Among 10 crystals of space group C2, the one sought has a formation energy of -2.12 eV/atom, allowing 0.05 eV/atom. Its formation energy is obtained candidate by candidate with PBE in VASP.

Each candidate's volume per atom, taken from earlier calculations, is shown in the following table.

| candidate | volume per atom (Å³) |
|---|---|
| TiNbSi2Ge2 | 15.4 |
| Ti2Si3Ge | 14.7 |
| Ta3Nb3P4N2 | 14.4 |
| Nb2CrP | 15.1 |
| ScMn3Ga7 | 16.1 |
| SmMn4Sn6 | 20.8 |
| Li4AlGa2InO8 | 11.9 |
| Mg2SiSnN4 | 12.5 |
| BaZn3Pb2O6 | 16.6 |
| Zn2GeP2Cl2 | 24.5 |

Earlier results for crystals of space group C2 show that those with a larger volume per atom mostly have a higher formation energy. This guides the choice among the candidates. A first calculation, for SmMn4Sn6, yields -0.09 eV/atom. Too high a value calls for a smaller volume per atom. The candidate Li4AlGa2InO8, with 11.9 Å³, is calculated next and gives -2.11 eV/atom. Here the crystal that was looked for is found, and no further candidates are needed.